The question is which strain along [0001] under uniaxial stress brings the band gap of SiC (wurtzite) to 3.947 eV, with a tolerance of 0.008 eV. It is answered with GLLB-SC calculations in GPAW. Geometries come from a prior relaxation with PBE. The available settings are limited to -1, -0.5, 0, +0.5 and +1 %.

Starting at +1 %, the result is 3.776 eV. Starting from an extreme setting gave a value that is too low. That leaves settings on one side only, and the next run, with 0 %, gives 3.858 eV. Fitting a straight line to the last two results puts the target near -1.09 %. The run is made at -1 %, the nearest available setting, giving 3.945 eV. With this result the target of 3.947 eV is met within the tolerance, after three runs in total.